**Finding the biaxial strain in the (001) plane that gives Ta3NbO10 (Amm2) a chosen minimum direct gap**

We want to know at which biaxial strain in the (001) plane the minimum direct gap of Ta3NbO10 (Amm2) comes to 3.40 eV, allowing a deviation of 0.02 eV. Calculations with r2SCAN in VASP give the answer. The structures used here come from an earlier relaxation with PBEsol, not with the method of the present calculations. Calculations are available at -3.6, -2.4, -1.2 and 0 % and at no other settings.

At 0 %, the first run gives a value of 3.26 eV.

The first run used a setting at one end of the range, and its value came out too low. Only settings on one side remain, so the next run uses -2.4 %. It gives 3.53 eV.

A linear estimate from the last two runs puts the target near -1.2 %. The nearest setting we can use is -1.2 %. It gives 3.39 eV.

This meets the tolerance, and the search finishes.